We look for the pressure that brings the entropy at 298 K of LiF (rock salt) to 16.1 J/(K·mol of atoms), allowing a deviation of 0.3 J/(K·mol of atoms). The runs are PET-OMAD-S calculations carried out in UPET 0.3.1. Here the available settings are 0, 5, 10, 15 and 20 GPa, and results exist for no others.

At 0 GPa, the first run gives a value of 18.1 J/(K·mol of atoms).

We started at one end of the available settings, and the value there is too high. Only the settings on the opposite side can help, so the next run uses 5 GPa and yields 16.2 J/(K·mol of atoms).

This is within the tolerance, so the search ends here after two runs.